The surface energy of films that contain aluminium and the search for a given value

Using EAM in LAMMPS 22 Jul 2025, I calculated the surface energy for one candidate at a time, to find which of 11 films that contain aluminium reaches 1.07 J/m² within 0.03 J/m².

From earlier calculations, the mean nearest-neighbour distance of every candidate is already known. The values are as follows.

```
candidate,crystal structure,film,mean nearest-neighbour distance (Å)
Al3Ag(010),R-3m,5.8 Å,2.772
AlFeCo2(110),P4/mmm,6.1 Å,2.447
ZrAl(11-20),WC type,9.2 Å,2.994
AlCu(110),P4/mmm,5.9 Å,2.562
Al5Ni2(11-20),R-3m,4.3 Å,2.535
AlFe2Co3(110),P4/mmm,4.0 Å,2.436
Al2Pd(111),antifluorite,13.7 Å,2.574
AlCuAg(11-20),R3m,4.3 Å,2.604
AlCoAg(11-20),P3m1,4.2 Å,2.572
Al3Pt2(0001),P-3m1,10.5 Å,2.575
AlCoNi(11-20),P3m1,5.2 Å,2.451
```

For films that contain aluminium, earlier results indicate that the surface energy is mostly lower where the mean nearest-neighbour distance is larger. The choice of candidates followed this.

The first candidate was AlCoAg(11-20), for which the surface energy came out as 1.38 J/m². The result being too high, the next candidate was AlCuAg(11-20), which has a larger mean nearest-neighbour distance (2.604 Å). It gave 1.33 J/m². That is too high, so I took a crystal with a larger mean nearest-neighbour distance next: Al3Ag(010), with a mean nearest-neighbour distance of 2.772 Å. It gave 1.07 J/m². That result identifies the crystal I was looking for, and no further candidates were examined.